**Strain along [111] under uniaxial stress required for a given density of LaInCu2 (Heusler)**

For LaInCu2 (Heusler), the strain along [111] under uniaxial stress is varied until the calculated density equals 8.34 g/cm³ within 0.01 g/cm³. All runs use WC in SIESTA 5.4.2. Calculations are available only at the following settings: -4.5, -3, -1.5 and 0 %.

An initial run is made at -3 % and gives 8.29 g/cm³.
With the result too low, the next setting is chosen on the side indicated by physics: stretching a crystal usually lowers its density. The run at -4.5 % returns 8.34 g/cm³.
The result is close enough to the target, and the search stops after two runs.